Target: a density of 4.8 g/cm³ (within 0.1 g/cm³) for GaAs (zinc blende). The share of As replaced by P is varied and each setting is calculated with SevenNet-l3i5 in SevenNet 0.13.0. The answer is limited to the computed settings, which are 0, 25, 50, 75 and 100 %.

Starting at 0 %, the run gives 5.0 g/cm³. A value above the target at the end of the range leaves only one direction open. The run with 25 % comes next and gives 4.8 g/cm³. This is within the tolerance of the target, and the search ends after two runs.